# Target minimum direct gap among crystals that contain tin

This page records a search among 8 crystals that contain tin for a minimum direct gap of 0.71 eV, within 0.09 eV. Each candidate is calculated in turn with PBE in Quantum ESPRESSO 7.5.

From earlier calculations, the following values of volume per atom are available for the candidates:

\begin{tabular}{lrr}
\hline
candidate & structure & volume per atom (Å³) \\
\hline
SiGe2Sn3O12 & P2 & 16.95 \\
TiSnSe4 & I-4 & 31.90 \\
HfSi2SnO8 & I-4m2 & 11.06 \\
CdW2SnO8 & P2 & 13.86 \\
CsSnBr3 & cubic perovskite & 40.92 \\
Li2WSnO6 & R3 & 10.76 \\
Sn3PO4F3 & R3 & 18.85 \\
ZnSnTeSe & R3m & 28.87 \\
\hline
\end{tabular}

Previous calculations on crystals that contain tin mostly show a smaller minimum direct gap for those with a larger volume per atom. The search was guided accordingly.

1. The search is started with Sn3PO4F3. Its minimum direct gap is found to be 4.01 eV.
2. With the result above the target, CsSnBr3 is calculated next, as its volume per atom of 40.92 Å³ is larger. This yields 0.67 eV.

Since the result lies within the tolerance of the target, the search among the crystals is ended here, after two runs.